### The biaxial strain in the (100) plane that gives Zn6Ni5Au (Pmmm) a chosen mean nearest-neighbour distance

For Zn6Ni5Au (Pmmm), the mean nearest-neighbour distance depends on biaxial strain in the (100) plane. The aim is a value of 2.5502 Å, within 0.0006 Å. The calculations are done with PBE in the unnamed code. The settings at which a calculation may be performed are restricted to 0, +1, +2 and +3 %.

The search begins at 0 %. There the value is 2.5518 Å.

An end setting was tried first, and the value was too high. The remaining settings all lie on one side of it. Next comes +1 %, which gives 2.5490 Å.

The available settings cannot reach 2.5502 Å. The target lies between the results of the neighbours 0 % and +1 %. Each result is outside the tolerance. The nearer one belongs to +1 %: 2.5490 Å. On a straight line, the target would be reached at about +0.6 %.